### Control of the minimum direct gap of SnO (Pmn2_1) by way of the pressure

The task is to determine the pressure that brings the minimum direct gap of SnO (Pmn2_1) to 1.754 eV ± 0.020 eV, by calculations with rVV10 in the unnamed code. No setting other than 0, 1, 2 and 3 GPa is available for a run.

The first run, at 1 GPa, gives 1.943 eV. This is too high, and one run does not show which direction to take. A second run at 0 GPa gives 2.076 eV. The last two runs, joined by a straight line, meet the target near 2.4 GPa. Of the available settings, 2 GPa is closest. It gives 1.844 eV. By a linear estimate from the two most recent runs, the target lies at about 2.8 GPa. At 3 GPa, the nearest available setting, the result is 1.760 eV. The target was 1.754 eV. This result is within the tolerance, so no further run is needed.